We look among 11 crystals of space group P-31c that contain fluorine for one whose lattice parameter a is 5.85 Å, to within 0.02 Å. Each candidate is calculated separately with PBE+U in VASP. The table lists the known mean atomic mass of each candidate.

| candidate | mean atomic mass (u) |
|---|---|
| LiFePdF6 | 31.5 |
| LiCrPbF6 | 42.2 |
| CaLiNiF6 | 24.4 |
| CaLiCrF6 | 23.7 |
| SrVCuF6 | 35.1 |
| MgVCuF6 | 28.1 |
| CaFeAgF6 | 35.3 |
| BaVCuF6 | 40.6 |
| SrMgMnF6 | 31.2 |
| CaFeHgF6 | 45.6 |
| CaVCuF6 | 29.8 |

Earlier results for crystals of space group P-31c that contain fluorine show that those with a higher mean atomic mass mostly have a larger lattice parameter a. That guides the choice here.

First candidate: LiCrPbF6. Its lattice parameter a comes out at 5.30 Å. Below target. Next is CaFeHgF6, with a higher mean atomic mass of 45.6 u. Result: 5.86 Å. That settles it. This crystal is the one looked for.